## NbFeSb (half-Heusler): determination of the strain along [001] under uniaxial stress that yields a target density

This section describes a search for the strain along [001] under uniaxial stress that brings the density of NbFeSb (half-Heusler) to 8.396 g/cm³, with a tolerance of 0.010 g/cm³. All runs use PET-OMat-S in UPET 0.3.1. Runs are possible at the following settings only: 0, +1.5, +3 and +4.5 %.

A first calculation at 0 % yields 8.481 g/cm³. The next setting is +3 %, since the value so far is too high and stretching a crystal usually lowers its density. The run with +3 % returns 8.307 g/cm³. A linear estimate places the target at about +1.5 %. Since +1.5 % is the nearest setting available, the next run is made there, with a result of 8.392 g/cm³. The search therefore ends, the target of 8.396 g/cm³ having been reached within the tolerance after three runs.